This search uses M06-SX in VASP to find out at which strain along [100] under uniaxial stress the band gap of BaAgSeF (P4/nmm) comes to 2.307 eV, within 0.005 eV. For the record, HSE06 was used to relax the crystal structures before these values were calculated. Runs can be done only at 0, +1, +2 and +3 %, and at no other settings.

We start at +1 %, which gives 2.370 eV. This is too high, and the right direction is not yet known. At +2 %, the second run gives 2.338 eV. A straight line through the last two runs reaches the target at about +3.0 %. The nearest available setting is +3 %, which gives 2.304 eV. So the answer is +3 %, with a result of 2.304 eV. It took three runs to get there.